The share of Se replaced by S is varied until the band gap of GaSe (R3m), calculated with r2SCAN+D3(BJ) in the unnamed plane-wave code, lies within 0.02 eV of 1.89 eV. The choice is limited to 0, 25, 50, 75 and 100 %, since runs are possible only there.

The first result, at 75 %, is 1.78 eV. The value is too low. With one run the direction is unknown, so a second is made at 100 %, giving 1.90 eV. That is close enough to 1.89 eV. The search needed two runs in all. Interpolating between the runs gives about 97.9 % for exactly 1.89 eV.